At what share of Si replaced by Pb does the lattice parameter a of Si2GeSn (Pmm2) reach 4.46 Å, within 0.02 Å? Calculations with PBEsol in GPAW 26.7.0 are used to answer this. The settings open to calculation are restricted to 0, 25, 50, 75 and 100 %.

The search begins at 25 %, which gives 4.21 Å. This is too low, and a single run cannot show which way to move, so a second run is made at 50 %. It gives 4.34 Å. A straight line through the last two runs reaches the target at about 73 %. The nearest available setting, 75 %, gives 4.46 Å. The result meets the target within the tolerance, and the search stops here, after three runs.

The runs described above are listed below in the order in which they were carried out.

| share replaced (%) | a (Å) |
|---|---|
| 25 | 4.21 |
| 50 | 4.34 |
| 75 | 4.46 |